There are 11 candidates, all of them crystals that contain indium. We want one with a band gap of 3.437 eV, accurate to 0.100 eV. The calculations use GAM, run in VASP. The table lists the mean nearest-neighbour distance of each candidate. These values come from earlier calculations.

```
candidate,structure,mean nearest-neighbour distance (Å)
InCo4Sn2Sb,I4/mmm,2.5409
Na2InH4IO4,P4/nmm,1.4598
In2CuAgS4,I-4,2.4669
Zr6In2Ni,P-62m,2.8815
InNi6Sn,P-6m2,2.5827
Co3InN,Pm-3m,2.0971
GaIn6P7,R3,2.5089
AlIn4P5,I-4m2,2.5168
Sc2Al3InN6,P-3m1,2.1397
InGaZnO4,R3m,2.0264
Na2InH4ClO4,P4/nmm,1.4177
```

We can use a trend found in earlier results for crystals that contain indium. In these crystals, the band gap is mostly smaller where the mean nearest-neighbour distance is larger. That guides our choice.

1. The search begins with In2CuAgS4, which gives 0.477 eV.
2. The result falls short of the target. The next candidate should have a smaller mean nearest-neighbour distance. We take Na2InH4ClO4, whose mean nearest-neighbour distance is 1.4177 Å, and obtain 3.380 eV.

The value matches the target within the tolerance. This crystal is the one sought, found after two runs.